This search looked for a crystal among 8 crystals of three elements whose mean nearest-neighbour distance was 1.96 Å to within 0.03 Å. Each candidate was calculated separately with PBE in VASP 6.6.1. The candidates and their known mean atomic mass were as follows.

| candidate | structure | mean atomic mass (u) |
|---|---|---|
| Zn7Se3S4 | R3m | 58.77 |
| RbIO4 | I4_1/a | 46.06 |
| YAu2Si2 | I4/mmm | 107.80 |
| Cd6PbS7 | R3m | 79.01 |
| Si3SnO8 | C2 | 27.58 |
| Ga3SbAs2 | I-4m2 | 80.13 |
| TiPtSi2 | P2_1/m | 74.78 |
| Ga3PN2 | Imm2 | 44.69 |

In earlier results for crystals of three elements, a larger mean nearest-neighbour distance was mostly found where the mean atomic mass was higher. This trend guided the search. The first candidate was TiPtSi2, with a mean nearest-neighbour distance of 2.48 Å. The value was too high. The search moved to a lower mean atomic mass with Si3SnO8 (27.58 u), which gave 1.66 Å. A straight line through the last two results gave about 44.85 u for the mean atomic mass at the target. The candidate left closest to this was Ga3PN2, at 44.69 u, and it gave 2.04 Å. Outcome of the search: no match. Following the results and the rule used to choose candidates, the mean atomic mass of the wanted crystal was expected to lie between 27.58 u and 44.69 u. No untried candidate was in that window. The closest value, 2.04 Å, came from Ga3PN2.